Which biaxial strain in the (001) plane brings the mean nearest-neighbour distance of ZrO2 (P4_2/nmc) to 2.103 Å, within 0.002 Å? Calculations with optB88-vdW, done in SIESTA, settle this. Only the settings 0, +1.2, +2.4 and +3.6 % can be computed.

At 0 %, the first run gives 2.091 Å. The value so far is too low. Since stretching a crystal usually moves its atoms apart, the next setting is +2.4 %. It gives 2.114 Å. A straight line through the last two runs reaches the target at about +1.3 %. The nearest available setting is +1.2 %. It gives 2.103 Å. The result is close enough to the target. No further run is needed.